Which of 8 crystals that contain lead has a minimum direct gap of 1.60 eV, within 0.07 eV? The minimum direct gap is calculated with G0W0@PBE in VASP, one candidate at a time. The structures were relaxed with a different method, r2SCAN+rVV10, before these calculations.

The table below gives the mean atomic mass of each candidate, known in advance.

```
candidate  structure  mean atomic mass (u)
Ge3PbSe4          Pm                 92.62
PbO           P4/nmm                111.60
ScPbPBr2       P-6m2                 88.59
PbSe       rock salt                143.09
PbSe            Cmcm                143.09
Pb2SeS        P4/nmm                131.36
ScPbSbBr2      P-6m2                106.74
PbICl           Pnma                123.18
```

Among crystals that contain lead, a higher mean atomic mass mostly goes with a smaller minimum direct gap, according to earlier results. The search uses this as a guide.

First comes Ge3PbSe4, with a minimum direct gap of 1.22 eV. The value lies below the target, so the next candidate needs a lower mean atomic mass. ScPbPBr2, with 88.59 u, gives 1.61 eV. The result meets the target value 1.60 eV. This crystal is the one sought, found after two runs.